Finding the biaxial strain in the (001) plane that gives HfTiO4 (P-42_1m) the wanted density

Here we search for the biaxial strain in the (001) plane that gives HfTiO4 (P-42_1m) a density of 6.89 g/cm³, within 0.01 g/cm³. Each run is a calculation with PET-OMat-S in UPET. For this question, the runs are limited to -0.5, 0, +0.5 and +1 %. Other settings cannot be computed here.

Our first run is at +0.5 %. It gives 6.83 g/cm³. So far the value is too low. Here some physics helps: stretching a crystal usually lowers its density. Following that, we try −0.5 % and get 6.92 g/cm³.

Following a straight line through the last two runs, the target should be at about −0.17 %. So we try 0 %, the nearest available setting, and get 6.87 g/cm³. The settings −0.5 % and 0 % are neighbours, and the target of 6.89 g/cm³ lies between their results, but neither result is within the tolerance. The closest is 0 %, with 6.87 g/cm³. A straight line between the two results reaches the target at about −0.20 %.